# Finding a target band gap among crystals that contain silicon

The target is a band gap of 4.6 eV, with a tolerance of 0.1 eV. The candidates are 14 crystals that contain silicon. The band gap comes from LDA calculations in CP2K, one crystal at a time. Below is the mean nearest-neighbour distance for every candidate. These values were calculated earlier.

```
candidate      structure  mean nearest-neighbour distance (Å)
CaMgSi      half-Heusler                                 2.88
Si3GeSn2N8            Pm                                 1.77
ZrSi2Ge2C           Imm2                                 2.08
Si5Ge3             P-43m                                 2.35
Si3Ge3Sn2           P3m1                                 2.44
YSi2              P6/mmm                                 2.56
MgSiP2            Pna2_1                                 2.30
SiGeSnN4      I2_12_12_1                                 1.79
GeSiC2             P-4m2                                 1.90
Si7Sn               Amm2                                 2.36
NiSi2           fluorite                                 2.31
ZrSi3O8             P3m1                                 1.63
Si7Sn5              P3m1                                 2.48
Si3Sn2              C2/m                                 2.42
```

Earlier results for crystals that contain silicon show that a larger mean nearest-neighbour distance mostly goes with a smaller band gap. This guides the choice of candidates.

NiSi2 is calculated first. It gives 0.0 eV. Below the target. The search turns to ZrSi3O8, whose mean nearest-neighbour distance is 1.63 Å, a smaller value. Its result is 4.6 eV. This crystal is the match. The search took two runs.